Using LDA in SIESTA, the formation energy is calculated for one candidate after another, in order to find which of 12 crystals of space group P1 reaches -2.179 eV/atom within 0.090 eV/atom. Earlier calculations provide the volume per atom for every candidate, as shown below.

| candidate | volume per atom (Å³) |
|---|---|
| Mg4Si2GeSnN8 | 11.571 |
| TaNbMo2As8 | 17.061 |
| Sc2TaNbO8 | 10.418 |
| Ga6As3PN2 | 17.451 |
| ScAl6GaN8 | 10.773 |
| AlGa6InO12 | 10.551 |
| NbWMo2O8 | 11.021 |
| Al2CuAgTe4 | 28.232 |
| GaIn5As4N2 | 21.937 |
| Mg4SiGe2SnN8 | 11.892 |
| YSc2AlN4 | 11.271 |
| Ta3Nb3P4N2 | 13.747 |

Since earlier results for crystals of space group P1 show that a larger volume per atom mostly accompanies a higher formation energy, this relation serves as a guide in choosing among the candidates.

The first candidate is GaIn5As4N2, whose formation energy comes out as -0.221 eV/atom. The value is too high. Taking Mg4Si2GeSnN8 next, whose volume per atom is 11.571 Å³ and thus smaller, gives -1.261 eV/atom. The result lies above the target. The next choice is therefore AlGa6InO12, whose volume per atom of 10.551 Å³ is smaller. Its result is -2.256 eV/atom. As this agrees with the target value of -2.179 eV/atom within the tolerance, this crystal is the one sought.